Worked example: searching films with (0001) faces for a target surface energy

Let us find, among 14 films with (0001) faces, one whose surface energy is 0.861 J/m² within 0.090 J/m². We calculate the candidates one by one with EAM in LAMMPS. We start from the mean nearest-neighbour distance of the candidates, which earlier calculations provide:

```
candidate     crystal structure    film  mean nearest-neighbour distance (Å)
Ru(0001)                    hcp  10.6 Å                               2.6582
Pb(0001)                    hcp  11.7 Å                               3.4370
TiNi3(0001)            P6_3/mmc   6.2 Å                               2.5531
ZrTi3(0001)            P6_3/mmc   9.4 Å                               2.9584
AgAu2(0001)           CdI2 type  21.1 Å                               2.8443
W4Mo(0001)                 R-3m   4.6 Å                               2.6263
Co(0001)               P6_3/mmc  10.1 Å                               2.4742
TiTa2(0001)               P-3m1   5.7 Å                               2.6907
Zr(0001)                    hcp   5.2 Å                               3.0943
Ag2Au7(0001)              P-31m  14.2 Å                               2.8183
Co3W(0001)             P6_3/mmc   8.2 Å                               2.4678
Fe3Co2(0001)               R-3m   8.2 Å                               2.3913
Ag(0001)                   R-3m   7.3 Å                               2.8559
Ni(0001)                    hcp  16.1 Å                               2.4829
```

Earlier results for films with (0001) faces show that those with a larger mean nearest-neighbour distance mostly have a lower surface energy. We use this to guide the choice.

The first candidate is Fe3Co2(0001). Its surface energy comes out as 2.177 J/m². That's above the target. Next is Ag(0001), whose mean nearest-neighbour distance is larger at 2.8559 Å, and it gives 0.901 J/m². So this crystal is the one we were looking for.